Picking a candidate from crystals that contain scandium by elastic constant C44

Among 10 crystals that contain scandium, we want one whose elastic constant C44 is 37 GPa, within 4 GPa. The elastic constant C44 is calculated for each candidate in turn, with PET-MAD-S 1.6 in UPET 0.3.1.

Here is the formation energy of each candidate, taken from earlier calculations:

```
candidate            formation energy (eV/atom)
YSc2GaN4 (R3m)                           −1.602
ScAlIn4As6 (P3m1)                        −0.516
Y2Sc5AlN8 (P4/mmm)                       −1.950
Y2ScInN4 (I-4m2)                         −1.509
NaSc2AgSe4 (P4/mmm)                      −1.406
ScV2IN2 (P-6m2)                          −0.858
Sc3AlInN5 (R3m)                          −1.563
ScAl2GaS6 (R3)                           −1.299
YSc2As3 (P4/mmm)                         −1.649
ScZrN2 (R-3m)                            −2.136
```

Among crystals that contain scandium, those with a higher formation energy mostly have a lower elastic constant C44, judging by earlier results. That shapes which candidate we try. For the first candidate, ScAlIn4As6, the elastic constant C44 is 12 GPa. Too low. Next is ScAl2GaS6, whose formation energy is lower at −1.299 eV/atom, and it gives 38 GPa. The search is done, since this crystal is the match. Total: two runs.